The problem is to find which of 13 crystals that contain aluminium has a band gap of 1.3 eV, within 0.1 eV. The band gap is calculated with rVV10 in Quantum ESPRESSO, for one candidate at a time. Before these calculations, the structures were relaxed with a different method, PBEsol. The mean atomic mass of each candidate is already known and is listed below.

| candidate | mean atomic mass (u) |
|---|---|
| Al2Se3 (R-3c) | 58 |
| Al2Cu (I4/mcm) | 39 |
| AlGa3O6 (Cm) | 33 |
| Al2Ga2AsPN2 (Pm) | 41 |
| ScAl2InN4 (P-42m) | 34 |
| AlGa2Sb3 (P3m1) | 89 |
| AlGa2SbAs2 (Cm) | 73 |
| AlGa2As3 (Cm) | 65 |
| AlN (wurtzite) | 20 |
| Sc6AlInN8 (P-42m) | 33 |
| ScAl4InN6 (P3m1) | 29 |
| Al2Pt (antifluorite) | 83 |
| AlInBiAs (Pmm2) | 106 |

Since earlier results for crystals that contain aluminium show that a higher mean atomic mass mostly accompanies a smaller band gap, we let the mean atomic mass guide the choice.

1. We begin with Al2Pt, for which the calculation gives 0.0 eV.
2. Since the value is too low, the next candidate should have a lower mean atomic mass. We choose Al2Se3 (58 u), which gives 1.3 eV.

This meets the requirement, and the search is complete after two runs.